Calculations with PBE in SIESTA serve to find the pressure that brings the lattice parameter c of MgSnN2 (R3m) to 16.639 Å, to within 0.020 Å. Calculations are available only at 0, 2.5, 5, 7.5 and 10 GPa, so the answer must be chosen from these settings.

Starting at 7.5 GPa gives 16.735 Å. It is known that pressure usually shortens the lattice parameters. The present value is too high, so the search moves to 10 GPa and obtains 16.632 Å. This agrees with the target of 16.639 Å within the tolerance, so the search ends after two runs.